The question is at which biaxial strain in the (001) plane the density of Mg3AsP (Pmm2) comes to 2.44 g/cm³, within 0.01 g/cm³. It was answered by calculations with PET-OMat-S using UPET 0.3.1. No settings other than 0, +1, +2 and +3 % can be used in the calculations.

The search was begun at 0 %, where 2.55 g/cm³ was obtained. Because stretching a crystal usually lowers its density, a value that is too high indicates on which side the next setting should lie. Accordingly, +1 % was tried, with a result of 2.51 g/cm³. By a linear estimate, the target is reached at about +2.7 %. The run at the nearest setting, +3 %, yielded 2.44 g/cm³. As this falls within the tolerance, no further settings were examined.